The bulk modulus of Ru (hcp) as a function of the pressure

We determine, through calculations with PET-OMAD-S in UPET, the pressure at which the bulk modulus of Ru (hcp) equals 337.91 GPa within 0.90 GPa. Runs were possible at 0, 1.5, 3 and 4.5 GPa and at no other settings, which limits the question to these points.

The search opens with a run at 0 GPa, which gives 325.68 GPa.

With the first run at a limit of the range and its value too low, the search could move in one direction only. It turned next to 3 GPa, and the result was 338.10 GPa. That is close enough to the target of 337.91 GPa, and the search is complete after two runs.